We wanted to find the strain along [0001] under uniaxial stress at which CoPdO2 (R-3m) had a Fermi velocity of 3.68 ×10⁵ m/s, give or take 0.04 ×10⁵ m/s. For that we ran LDA in SIESTA. All the crystal structures had been relaxed beforehand with r2SCAN, and those were the structures the calculations used. Only the settings -2, -1, 0, +1 and +2 % are admissible for the calculations.

We opened with a run at 0 %. It returned 3.87 ×10⁵ m/s.

That was too high, and from one run we could not tell which way to move, so we ran a second one at -2 %. It gave 4.26 ×10⁵ m/s.

Going by a straight line through the two latest results, the target sat at roughly +1.0 %. The closest setting on offer was +1 %, which came out at 3.65 ×10⁵ m/s.

That landed within the tolerance, which ended the search.